Which of 9 films that contain sodium reaches an electron affinity of 2.1 eV, within 0.1 eV? We answer by computing candidates in turn with PBE+D3(BJ) in VASP 6.6.1. Before computing these properties, we relaxed each structure with PBE.

The following table lists the band gap of every candidate from earlier calculations.

```
candidate	crystal structure	film	band gap (eV)
Na3P(0001)	P6_3/mmc	8.8 Å	0.5
Na2LiGaAs2(110)	Cmce	13.9 Å	0.7
K4NaCl5(100)	C2/m	19.1 Å	3.7
Na2HgO2(110)	I4/mmm	9.8 Å	1.9
NaBiSeS(100)	Pmn2_1	8.4 Å	0.6
NaAgO(110)	half-Heusler	4.0 Å	0.7
Na2ClF(110)	P4/mmm	13.3 Å	5.0
NaGaSe2(101)	I4/mcm	7.4 Å	1.9
CsNa2BO3(100)	Pmmn	14.7 Å	2.0
```

In earlier results for films that contain sodium, a larger band gap usually accompanies a smaller electron affinity. Candidates are chosen with this in mind.

We compute NaAgO(110) first and obtain 4.1 eV.

This exceeds the target. The next candidate has a larger band gap. We choose K4NaCl5(100), with 3.7 eV, which yields 1.1 eV.

This falls short of the target. The next candidate has a smaller band gap. We choose CsNa2BO3(100), with 2.0 eV, which yields 2.1 eV.

The search is complete after three runs, as this crystal meets the target within the tolerance.